# GaIn3O6 (R3): band gap controlled by share of In replaced by Al

The aim was to find the share of In replaced by Al for which the band gap of GaIn3O6 (R3) equals 3.04 eV within 0.20 eV. All runs used PBEsol in Quantum ESPRESSO 7.5. Calculations are available only at the following settings: 0, 33.3, 66.7 and 100 %.

The search started at 100 % with a result of 4.77 eV. The first run used the extreme setting and returned a value that was too high. This left settings on a single side of it, of which 33.3 % was tried next. The result was 2.18 eV.

From a linear estimate based on the last two runs, the target should be reached near 55 %. The run at 66.7 %, the nearest available setting, gives 3.09 eV. This agrees with the target of 3.04 eV within the tolerance, and the search ends after three runs.